Identification of a crystal with a prescribed band gap among crystals of space group R3m

Calculations with LDA in VASP 6.6.1 are performed on one candidate at a time to find which of 10 crystals of space group R3m has a band gap of 1.0 eV, within 0.1 eV. The crystal structures had previously been relaxed with PBEsol. For all candidates the mean atomic mass is available beforehand, as given below.

| candidate | mean atomic mass (u) |
|---|---|
| SnPb3Te2Se2 | 144 |
| InCuSeS | 72 |
| LiMg5O3F5 | 19 |
| Zn5Se2S3 | 58 |
| Si7Pb | 50 |
| InAgSeS | 83 |
| Sc2Al2InN5 | 33 |
| SiSnC2 | 43 |
| LiHg5O3F5 | 82 |
| InAuSeS | 106 |

In earlier results for crystals of space group R3m, crystals with a higher mean atomic mass were mostly found to have a smaller band gap, and this was taken into account in choosing the next candidate.

A value of 0.0 eV is found for the first candidate, Si7Pb.

To raise the result, a crystal with a lower mean atomic mass is selected: LiMg5O3F5 (19 u). Its calculation yields 3.8 eV.

Linear estimation based on the previous two results points to a mean atomic mass of about 42 u. Accordingly, SiSnC2, with 43 u, is calculated next, giving 0.9 eV.

The target of 1.0 eV is reached within the tolerance, and the search was completed after three runs with this crystal.